## Searching crystals that contain copper for a wanted maximum zone-centre phonon frequency without LO shift

The question is which of 10 crystals that contain copper reaches a maximum zone-centre phonon frequency without LO shift of 203.61 cm⁻¹ within 9.00 cm⁻¹. Each candidate gets its own PET-OMat-S+D3(BJ) calculation in UPET.

Below is the volume per atom of each candidate, taken from earlier calculations.

```
candidate      structure  volume per atom (Å³)
CdCu2SnTe4         I-42m                29.639
Cu2WSe2S2             P2                21.761
CuBiSeO           P4/nmm                16.930
InCuSe2            I-42d                24.335
LuCuSbI             P3m1                28.645
CdCu2SnSe4         I-42m                24.259
MgCu2GeTe4         I-42m                27.834
AlGaCu2Te4           I-4                26.864
InCuO2              R-3m                13.909
MnCdCu4Si2Se8         Pm                21.599
```

In earlier results for crystals that contain copper, the volume per atom and the maximum zone-centre phonon frequency without LO shift mostly move in opposite directions, with a larger volume per atom usually meaning a lower maximum zone-centre phonon frequency without LO shift. This guides my choice. I start with CdCu2SnSe4, which gives 228.69 cm⁻¹. The result is too high. Next is InCuSe2, whose volume per atom is larger at 24.335 Å³, and it gives 212.34 cm⁻¹. This crystal meets the target within the tolerance, and I stopped after two runs.